## Picking a crystal by its density from crystals of the CdI2 type

In this exercise I search 12 crystals of the CdI2 type for a density of 8.19 g/cm³, within 0.30 g/cm³, calculating one candidate at a time with LDA in VASP.

For each candidate I already have the mean atomic mass, shown in the table below.

\begin{tabular}{lr}
\hline
candidate & mean atomic mass (u) \\
\hline
Al2Cd & 55.5 \\
TaS2 & 81.7 \\
AsTe2 & 110.0 \\
WS2 & 82.7 \\
NiRu2 & 86.9 \\
Na2H & 15.7 \\
Ag2Cl & 83.7 \\
TiMo2 & 79.9 \\
Ag2Au & 137.6 \\
VS2 & 38.4 \\
MnNi2 & 57.4 \\
TiBr2 & 69.2 \\
\hline
\end{tabular}

I choose the candidates using a trend from earlier results: among crystals of the CdI2 type, the density is mostly higher where the mean atomic mass is higher.

I start with Ag2Au. The calculation gives 14.07 g/cm³. I need a lower value, so I go to a crystal with a lower mean atomic mass. For WS2, with 82.7 u, I get 8.08 g/cm³. That fits 8.19 g/cm³ within the tolerance, and the search ends after two runs.